I want to find which of 10 crystals of space group Fm-3m has a maximum zone-centre phonon frequency without LO shift of 125.1 cm⁻¹, within 20.0 cm⁻¹. I calculate the maximum zone-centre phonon frequency without LO shift one candidate at a time with PET-OMat-S in UPET.

Each candidate is listed with its mean atomic mass, known beforehand.

| candidate | mean atomic mass (u) |
|---|---|
| InAu3 | 176 |
| LiTl2SbI6 | 130 |
| AlFe3 | 49 |
| Ni3Pd | 71 |
| Sr2RuBiO6 | 58 |
| La2FeCoO6 | 49 |
| Zn3WS6 | 57 |
| Al7Pt | 48 |
| Sr2FeSeO6 | 41 |
| Cu7Rh | 68 |

I rely on a trend seen in earlier results for crystals of space group Fm-3m: those with a higher mean atomic mass mostly have a lower maximum zone-centre phonon frequency without LO shift.

For Sr2RuBiO6, the first candidate, I get 702.5 cm⁻¹. Too high, so I move to a higher mean atomic mass and pick LiTl2SbI6 (130 u). The result is 199.9 cm⁻¹. The result is too high. Next is InAu3, whose mean atomic mass is higher at 176 u, and it gives 115.9 cm⁻¹. I stopped here, since this crystal fits the target of 125.1 cm⁻¹.